This part looks for a crystal among 14 crystals that contain zinc whose formation energy is -0.314 eV/atom, with a tolerance of 0.050 eV/atom. Candidates are calculated one after the other with PBE, using Quantum ESPRESSO 7.5. For each candidate, the mean nearest-neighbour distance has been calculated before, and the values are given in the table below.

| candidate | mean nearest-neighbour distance (Å) |
|---|---|
| ZnCd2Hg2Te5 (R3m) | 2.82 |
| MgZn2SnO4 (P-42m) | 2.06 |
| Mg4ZnS5 (C2/m) | 2.59 |
| Zn6Te4SeS (C222) | 2.55 |
| ZnO (P4_2/mnm) | 1.97 |
| Zn2CdO3 (Cm) | 2.03 |
| MgZnF4 (Cmmm) | 2.03 |
| CaZn2Cu3 (Cmmm) | 2.62 |
| ZnO (zinc blende) | 2.00 |
| ZnCdGeS4 (Imma) | 2.45 |
| MgZnFeNi (Pmm2) | 2.61 |
| LaZn2GaAs (P4/nmm) | 2.68 |
| Zn2CdHgS4 (P3m1) | 2.43 |
| ZnCdTe2 (P3m1) | 2.73 |

Earlier results for crystals that contain zinc show that those with a larger mean nearest-neighbour distance mostly also have a higher formation energy. This was used to guide the choice of candidates.

The search starts with ZnCdTe2, which gives -0.431 eV/atom.

Since the result is below the target, a crystal with a larger mean nearest-neighbour distance is chosen next. This is ZnCd2Hg2Te5, whose mean nearest-neighbour distance is 2.82 Å, and it gives -0.318 eV/atom.

With this value inside the tolerance, this crystal is the one that was looked for.